**Screening crystals of two elements for a given elastic constant C33**

This section searches 10 crystals of two elements for an elastic constant C33 of 506.00 GPa, with a tolerance of 10.00 GPa. The elastic constant C33 of each candidate is computed in turn with UPET at the PET-OMat-S level. The following table gives the volume per atom of every candidate. These values come from earlier calculations.

```
candidate	structure	volume per atom (Å³)
PtPb	NiAs type	23.25
Co5Ni4	I4/mmm	10.78
MnB	I4_1/amd	8.31
Ag2Pb3	P-3m1	27.65
Si9C	I-4	17.88
ZrO2	rutile	13.08
ZrHf3	P-6m2	22.65
Co7Ir	P-6m2	11.51
Si7Sn	P-4m2	22.05
ZrO2	P4_2/mnm	13.08
```

For crystals of two elements, earlier results indicate that the elastic constant C33 is mostly lower when the volume per atom is larger. This rule guided the next choice.

For the first candidate, ZrO2 (rutile), the result is 428.91 GPa. The value is under the target. Next is Co5Ni4, whose volume per atom is smaller, at 10.78 Å³. The result is 255.46 GPa. The result for Co5Ni4 moved away from the target, against the rule of thumb. The volume per atom therefore does not determine the result alone. Since the value is too low, the next candidate should have a smaller volume per atom. MnB (8.31 Å³) is chosen and gives 499.09 GPa. Since the result agrees with 506.00 GPa, this crystal is the one that was looked for.